Tuning the mean nearest-neighbour distance of SrLaGaO4 (I4mm) by biaxial strain in the (110) plane

Using SIESTA 5.4.2 with vdW-DF-cx, we searched for the biaxial strain in the (110) plane that brought the mean nearest-neighbour distance of SrLaGaO4 (I4mm) to 2.107 Å, within a tolerance of 0.002 Å. Only the settings -1.5, -0.75, 0, +0.75 and +1.5 % were available for the calculations.

At +0.75 %, the initial run resulted in 2.128 Å. The result was too high, so the next setting was taken on the side indicated by the relation that stretching a crystal usually moves its atoms apart. -0.75 % was then calculated, giving 2.107 Å. With this value within the tolerance, the search ended.